At what share of In replaced by Al does InAs (zinc blende) reach a longitudinal speed of sound of 5.565 km/s, to within 0.080 km/s? I run PET-OMAD-S calculations in UPET to answer that. I can run the calculations at 0, 25, 50, 75 and 100 % and at no other settings.

The first result, at 0 %, is 4.003 km/s. A value below the target came from the very first run, which used an extreme setting. Only the settings on the opposite side are left, and 50 % is tried next, giving 4.549 km/s. That is the right direction, but not yet far enough. At 100 %, further on, I get 5.611 km/s. This meets the target 5.565 km/s within the tolerance, so no further runs are needed.